This search looks for the pressure at which the minimum optical phonon frequency of ZrHfO4 (R-3m) comes to 101.33 cm⁻¹, to within 0.50 cm⁻¹. MACE-MPA-0 calculations, run in MACE. The grid of settings is fixed at 0, 1.5, 3, 4.5 and 6 GPa, so every run has to use one of these.

Run 1: 0 GPa, result 91.02 cm⁻¹. Too low on the first run, which already used an extreme setting. The search can only continue on the opposite side. 3 GPa gives 96.44 cm⁻¹. The last two runs put the target at about 5.7 GPa on a straight line. The closest setting, 6 GPa, gives 101.13 cm⁻¹. This result is close enough to 101.33 cm⁻¹, and the search ends.